Which of 12 crystals of four elements has an effective hole mass of 1.63 mₑ, within 0.08 mₑ? The effective hole mass is calculated with r2SCAN in VASP 6.6.1 for one candidate at a time. Geometry relaxation was done separately, with PBE.

The table below lists the band gap of every candidate, taken from earlier calculations.

```
candidate           band gap (eV)
CsLaNb2O7 (P4/mmm)            2.0
TiSi2SnO8 (Pmmm)              2.0
MgPb4Te2Se3 (R3m)             0.7
Sn4TeSeS6 (Cm)                0.5
Si2GeSnO8 (Immm)              2.8
NbSb2AsO10 (Amm2)             1.7
SrMoGeO6 (P312)               2.2
LuInSi2O7 (C2)                4.0
MoGePbO6 (P312)               1.0
Li2AlGaO4 (C2/m)              5.3
ScInCdO4 (Imma)               2.3
ScBi3Se2O4 (Amm2)             1.5
```

Among crystals of four elements, a larger band gap mostly goes with a larger effective hole mass, according to earlier results. The search uses this.

1. LuInSi2O7 is calculated first: 2.89 mₑ.
2. Above target. TiSi2SnO8, whose band gap is smaller at 2.0 eV, gives 1.64 mₑ.

This is the crystal that was sought. The search ends.